Using PET-MAD-S 1.6 in UPET, I look for the pressure at which Cs2InAgBr6 (Fm-3m) reaches a volume per atom of 33.701 Å³, within 0.200 Å³. Runs are available at 0, 1.5, 3, 4.5 and 6 GPa and at no other settings.

At 4.5 GPa, the result is 29.824 Å³.

So far the result is too low. Because pressure lowers the volume per atom, the next run used 1.5 GPa. It gives 32.085 Å³.

A straight line through the last two runs reaches the target at about -0.6 GPa. The nearest available setting is 0 GPa, which gives 33.745 Å³.

It matches the target of 33.701 Å³ within the tolerance. Search complete.